Candidates: 15 crystals of space group Pmm2 that contain oxygen. Target: a density of 7.20 g/cm³, within 0.20 g/cm³. Method rVV10, code unnamed, one candidate per run. Each candidate's mean atomic mass is available in advance, as listed here.

```
candidate,mean atomic mass (u)
Ba2TaBiO6,76.06
LaNbPb2O6,74.22
TiCrBr2O2,48.61
HfTi2GeO8,39.57
Cr3InCl4O4,39.72
TiTaMo2O8,45.73
ScTaPb2O6,73.63
Sr2TaBiO6,66.12
TaFePb2O6,74.72
TaSn2BiO6,72.33
Sr2NbBiO6,57.31
Ca2TaBiO6,56.61
NbPb2SbO6,72.51
HfTa2GeO8,61.75
TiCrCl2O2,33.79
```

For crystals of space group Pmm2 that contain oxygen, previous results link a higher mean atomic mass to a higher density in most cases, which informs the next choice.

1. Starting with Ca2TaBiO6 gives a density of 5.60 g/cm³.
2. This is too low, so the next candidate has a higher mean atomic mass: TaSn2BiO6, with 72.33 u. It gives 7.07 g/cm³.

This crystal meets the criterion, so no further candidates are checked.